**Tuning the bulk modulus of Li2S (antifluorite) through the pressure**

The goal is to find the pressure at which the bulk modulus of Li2S (antifluorite) comes to 62 GPa, give or take 4 GPa. The tool for this is PET-OMAD-S, run in UPET 0.3.1. Runs were possible at a fixed set of values, namely 0, 5, 10, 15 and 20 GPa.

The search begins at 0 GPa, which gives 38 GPa. Starting at one end of the range gave a value below the target. The search can now only go in one direction. It continues with 5 GPa. The result there is 61 GPa. That is within the tolerance, so the search ends here.